The question was at which share of Ge replaced by Sn the lattice parameter a of GeTe (R3m) came to 4.396 Å, within 0.010 Å. This was answered by PBEsol calculations in VASP. Settings available for the runs: 0, 25, 50, 75 and 100 %. Nothing in between could be run.

The series began at 100 %, with a result of 4.449 Å. The result of the first run, made at an end of the range of settings, was too high. That left only the settings on one side. 50 % was tried next and gave 4.316 Å. Fitting a straight line to the last two runs gave about 80 %. The closest setting on hand, 75 %, was run next and gave 4.392 Å. This result was close enough to the target of 4.396 Å, within the tolerance, and the search was finished.